The aim here is a lattice parameter a of 2.8950 Å for RuSi (CsCl type), to within 0.0020 Å, by adjusting the pressure. Each trial is a calculation with PBE in VASP 6.6.1. The calculations can only be carried out at a fixed set of settings, namely 0, 3, 6 and 12 GPa.

We begin at 0 GPa, which gives 2.9356 Å.
The value so far is too high. Since pressure usually shortens the lattice parameters, the next setting to try is 6 GPa, on the side this points to. It gives 2.9138 Å.
A straight line through the last two runs reaches the target at about 11.2 GPa. The nearest available setting is 12 GPa, which gives 2.8941 Å.
The value now falls within the accepted range around the target, so the search is complete after three runs.